This search seeks the pressure at which the lattice parameter a of BN (zinc blende) equals 3.5894 Å within 0.0009 Å, computed with PBEsol in Quantum ESPRESSO. The accessible settings are restricted to 0, 2, 4 and 6 GPa.

Starting at 0 GPa gives 3.6074 Å. The result so far is too high. Given that pressure usually shortens the lattice parameters, 2 GPa is run next and yields 3.6012 Å.

Linear estimation puts the target at about 5.8 GPa. The nearest setting available is 6 GPa, giving 3.5892 Å. This satisfies the tolerance, and the search is complete after three runs.